Controlling the maximum zone-centre phonon frequency without LO shift of SrLi2Ga2 (I4/mmm) with the biaxial strain in the (001) plane: a worked exercise

We want the biaxial strain in the (001) plane at which SrLi2Ga2 (I4/mmm) has a maximum zone-centre phonon frequency without LO shift of 310.4 cm⁻¹. A deviation of up to 1.0 cm⁻¹ is acceptable. The calculations use PET-OMat-S in UPET 0.3.1. The calculations are limited to the settings 0, +1, +2 and +3 %.

Step 1: run at 0 %. The value is 329.9 cm⁻¹. The first setting lies at the end of the range. Its value is too high. So the search continues on the one side that is left, with +1 %. This gives 325.4 cm⁻¹. We keep going in the same direction, to +2 %. The value there is 318.5 cm⁻¹. We draw a straight line through the last two results. It meets the target near +3.2 %. We run at +3 %, the closest setting, and get 310.0 cm⁻¹. This is within the tolerance. The search ends here.